## Finding a crystal with a set longitudinal speed of sound among crystals of space group Pm-3m

Which of 8 crystals of space group Pm-3m had a longitudinal speed of sound of 4.8 km/s, within 0.1 km/s? We calculated one candidate after another with LDA in CP2K. The mean nearest-neighbour distance of each candidate was known from earlier calculations:

| candidate | mean nearest-neighbour distance (Å) |
|---|---|
| Al4SbAs3 | 2.67 |
| Cr3InN | 2.08 |
| Zr4CN3 | 2.28 |
| Sc3PbB | 2.47 |
| In4SeS3 | 2.80 |
| ZnCo3C | 1.98 |
| Cr3AlN | 2.03 |
| Cr3GaN | 2.03 |

In earlier results for crystals of space group Pm-3m, the longitudinal speed of sound was mostly lower when the mean nearest-neighbour distance was larger. The candidates were chosen with this in mind.

The search began with Cr3GaN, at 7.8 km/s.

The value exceeded the target, so we moved to a larger mean nearest-neighbour distance and took Al4SbAs3 (2.67 Å), which gave 4.7 km/s.

This was the crystal being looked for, and the search ended there.